WMo3Te8 (Imm2): finding the biaxial strain in the (010) plane that gives the wanted mean nearest-neighbour distance

At what biaxial strain in the (010) plane does the mean nearest-neighbour distance of WMo3Te8 (Imm2) reach 2.753 Å, within 0.001 Å? We answer this with rev-vdW-DF2 calculations in VASP. Keep the available settings in mind. They are 0, +1, +2 and +3 %, and nothing in between.

The first run, at +2 %, gives 2.746 Å. With the value too low, we look to what we know: stretching a crystal usually moves its atoms apart. This points to +3 %, which gives 2.753 Å. That falls within the tolerance. We are done after two runs.